The question here is at which pressure the mean nearest-neighbour distance of Co3PtSi2Ge2 (Pm) reaches 2.2812 Å, within 0.0040 Å. We answer it with PET-MAD-S 1.6 calculations in UPET. Runs can only be done at the following settings: 0, 3, 6 and 12 GPa.

Our first run is at 0 GPa, with a result of 2.3148 Å. We know that pressure usually brings the atoms closer together. With the current value too high, that points toward 3 GPa, which comes out at 2.3027 Å. A straight line through the last two runs reaches the target at about 8.3 GPa. The nearest available setting is 6 GPa, which gives 2.2916 Å. Right direction, but still short of the target. We continue to 12 GPa and get 2.2723 Å. No setting hits the target here. 6 GPa and 12 GPa sit next to each other and their results bracket 2.2812 Å, yet both miss the tolerance. The nearest one is 12 GPa, at 2.2723 Å, and interpolating linearly between them puts the target at roughly 9.2 GPa.

Every run from the steps above, in order:

| pressure (GPa) | mean nearest-neighbour distance (Å) |
|---|---|
| 0 | 2.3148 |
| 3 | 2.3027 |
| 6 | 2.2916 |
| 12 | 2.2723 |